Calculations with vdW-DF-cx in SIESTA, made for one candidate at a time, are used to identify which of 11 crystals that contain indium has an effective electron mass of 0.89 mₑ, within 0.03 mₑ. Structural relaxation preceded the calculations and was carried out with r2SCAN. Known from earlier calculations, the minimum direct gap of the candidates is as follows.

```
candidate     structure  minimum direct gap (eV)
LaYIn2O6         P4/mmm                     2.28
ScInO3             P3m1                     2.14
GaInP2             P3m1                     0.65
Al5InN6              Cm                     2.81
ScInC3N6             Cm                     1.85
YSc3In2N6          Amm2                     0.86
Al2GaInSbAs3         P1                     0.45
Al2GaInSbP3          P1                     0.72
InCu7O4            C2/m                     0.63
AlIn2As2P            Cm                     0.69
CsInMoS4          F-43m                     1.30
```

Previous results show a trend within crystals that contain indium: a larger minimum direct gap mostly goes with a larger effective electron mass. The search uses this to choose.

For the first candidate, ScInC3N6, the effective electron mass comes out as 1.24 mₑ. This is too high, so a crystal with a smaller minimum direct gap comes next: CsInMoS4, whose minimum direct gap is 1.30 eV. It gives 0.88 mₑ. The result matches the target of 0.89 mₑ within the tolerance, so this is the crystal that was looked for.